Candidates among films that contain chromium with a prescribed net spin moment per atom

Which of 12 films that contain chromium has a net spin moment per atom of 0.31 μB, within 0.07 μB? The net spin moment per atom is calculated for one candidate at a time, with PBE in VASP 6.6.1.

The following table lists the candidates together with their mean nearest-neighbour distance, taken from earlier calculations.

\begin{tabular}{lrrr}
\hline
candidate & crystal structure & film & mean nearest-neighbour distance (Å) \\
\hline
CrMoO4(100) & Cmmm & 13.0 Å & 1.89 \\
CrMo2Sn6(0001) & – & 7 Å, Mo at the surface & 2.83 \\
Zn2CrTe3(010) & Imm2 & 13.2 Å & 2.64 \\
Hf2CrN3(10-10) & P-3m1 & 11.0 Å & 2.08 \\
VCrO4(110) & I4\_1md & 4.6 Å & 1.77 \\
CrFeCoSi(110) & F-43m & 4.0 Å & 2.36 \\
NbCr3C4(100) & C2/m & 14.4 Å & 1.97 \\
Sr2CrO4(001) & I4/mmm & 12.7 Å & 2.12 \\
CrSe(10-10) & NiAs type & 6.5 Å & 2.62 \\
CrTe(10-10) & NiAs type & 3.6 Å & 2.81 \\
CrTeC(100) & Pmn2\_1 & 6.8 Å & 1.99 \\
VCr2Te4(001) & C2/m & 12.3 Å & 2.67 \\
\hline
\end{tabular}

A trend known from earlier results for films that contain chromium was used: a larger mean nearest-neighbour distance mostly goes with a larger net spin moment per atom.

For the first candidate, VCr2Te4(001), a value of 1.28 μB is found. Since the value is too high, a candidate with a smaller mean nearest-neighbour distance is chosen. Hf2CrN3(10-10) (2.08 Å) gives 0.25 μB. The target 0.31 μB is thereby met, so this crystal was taken as the one looked for.